Goal: an ionisation energy of 5.129 eV, within 0.040 eV, among 15 films with (11-20) faces that contain tin. Candidates are calculated singly with PBE in the unnamed code.

Before the search, the band gap of each candidate is known from previous calculations, as listed below.

```
candidate           crystal structure             film  band gap (eV)
SnC(11-20)                       P3m1            3.6 Å           0.33
GeSnTeSe(11-20)                   R3m           10.6 Å           0.54
Si5Sn(11-20)                     P3m1  4.0 Å, H-capped           2.06
Si4Ge2SnC3(11-20)                 R3m            3.5 Å           0.60
Ge3Sn(11-20)                      R3m  8.5 Å, H-capped           0.65
CdSnTeSe(11-20)                   R3m            4.3 Å           1.75
NaSnP(11-20)                   P6_3mc            3.9 Å           0.82
GeSn(11-20)                      R-3m  6.6 Å, H-capped           0.73
MgSnO3(11-20)                     R-3            5.3 Å           2.02
GeSn2Te2Se(11-20)                P3m1            8.7 Å           0.73
Ge2Sn3C(11-20)                   P3m1            4.1 Å           0.42
Si3Ge2SnC2(11-20)                P3m1            3.6 Å           0.74
SnPb4Te2Se3(11-20)                R3m            8.9 Å           0.97
GeSn3(11-20)                     P3m1  6.8 Å, H-capped           1.18
Si3GeSn2C4(11-20)                P3m1            3.4 Å           0.89
```

Among films with (11-20) faces that contain tin, a larger band gap mostly goes with a higher ionisation energy, as earlier results show. The search uses this to pick candidates.

First comes Ge3Sn(11-20), whose ionisation energy is 4.508 eV. The result is too low. With a larger band gap of 0.97 eV, SnPb4Te2Se3(11-20) is next and gives 4.703 eV. A straight line through the last two points reaches the target at a band gap near 1.67 eV. Closest among the rest is CdSnTeSe(11-20), with 1.75 eV, giving 5.123 eV. The match is within the tolerance, so the search over crystals is complete.